Among 13 crystals of three elements, one is sought with a formation energy of -3.261 eV/atom, within 0.100 eV/atom. Since each formation energy must be calculated with PBEsol in GPAW 26.7.0, the candidates are taken one by one. For all candidates, the mean atomic mass is known in advance:

```
candidate  structure  mean atomic mass (u)
TaNb3Mo2       P-3m1                   109
ZnCd3S4         Amm2                    66
Cd3Te2Se      I4/mmm                   112
NaCaI3          Pnma                    89
ScTaO4          C2/m                    48
TiZn2Pt      Heusler                    93
Hf3Sb2S3       P-62m                   109
Ni2AuBi      Heusler                   131
Ti2AlC      P6_3/mmc                    34
Hf3SiO8         Cmmm                    58
KCuTe         P4/nmm                    77
Co2PBr         P-6m2                    57
Cd2HgF6         C2/m                    60
```

The choice is guided by earlier results for crystals of three elements, which show that those with a higher mean atomic mass mostly have a higher formation energy.

We begin with Hf3Sb2S3, which gives -0.996 eV/atom. The result exceeds the target. The next candidate therefore has a lower mean atomic mass: ScTaO4 (48 u), which gives -3.225 eV/atom. With this value the target of -3.261 eV/atom is met within the tolerance, and this crystal is taken as the one sought.